Calculations with r2SCAN, performed in the unnamed plane-wave code, are used to locate the pressure at which Hf5CuSn3 (P6_3/mcm) has a lattice parameter c of 5.7365 Å, within 0.0060 Å. Calculations are available only at the following settings: 0, 2, 4 and 8 GPa.

The first run, at 0 GPa, gives 5.7988 Å.
It is well established that pressure usually shortens the lattice parameters. As the current result was too high, the setting 4 GPa was the sensible next choice, and it returned 5.7367 Å.
That is close enough to the target of 5.7365 Å, so the search stops after two runs.